Among 12 crystals of space group Immm, we look for one with a maximum instantaneous d-shell moment of 1.486 μB ± 0.090 μB. Candidates are calculated one by one with PBEsol+DMFT in w2dynamics. The geometries come from a prior relaxation with r2SCAN. The DMFT results are for the paramagnetic state at 600 K. Earlier calculations give the maximum lasting d-shell moment of each candidate:

```
candidate    max. lasting moment of a d shell (μB)
Pd2Mo                                        0.173
Sr2CuS3                                      0.014
Sr2CuO3                                      0.140
PtRu2                                        0.107
BaSrNi6O8                                    1.806
Ti3CN2                                       0.087
Sr2FeO3                                      3.811
Ca2CuO3                                      0.750
AlIn2Fe3Co6                                  2.637
Ba2CuO3                                      0.041
PdRh2                                        0.224
VGe3S8                                       0.566
```

Since earlier results for crystals of space group Immm mostly pair a larger maximum lasting d-shell moment with a larger maximum instantaneous d-shell moment, the search is guided by the maximum lasting d-shell moment.

The first candidate is Pd2Mo. Its maximum instantaneous d-shell moment comes out as 1.845 μB.

The result is above the target. A smaller maximum lasting d-shell moment is needed, so Sr2CuS3 (0.014 μB) comes next and gives 0.377 μB.

Too low, so next a crystal with a larger maximum lasting d-shell moment: PtRu2, at 0.107 μB. It gives 1.599 μB.

Too high, so next a crystal with a smaller maximum lasting d-shell moment: Ba2CuO3, at 0.041 μB. It gives 0.683 μB.

The result is below the target. A larger maximum lasting d-shell moment is needed, so Ti3CN2 (0.087 μB) comes next and gives 1.449 μB.

This is the crystal sought, and the search stops here after five runs.